The question is at which strain along [0001] under uniaxial stress the volume per atom of Ca2PH3O6 (P-62m) reaches 10.49 Å³, within 0.01 Å³. Calculations with r2SCAN in the unnamed code answer it. Each run must use one of the settings 0, +1.2, +2.4 and +3.6 %.

At +3.6 % the result is 10.65 Å³. The value so far is too high. It is known that stretching a crystal usually gives it more volume. The next setting is chosen on the side this points to. That setting is +2.4 %. It gives 10.57 Å³.

Drawing a straight line through the last two results gives about +1.2 %. The closest setting available is +1.2 %. It yields 10.49 Å³. This lies within the tolerance, and the search ends.

All runs described above appear in the following table. They are given in the order of execution.

| strain (%) | volume per atom (Å³) |
|---|---|
| 3.6 | 10.65 |
| 2.4 | 10.57 |
| 1.2 | 10.49 |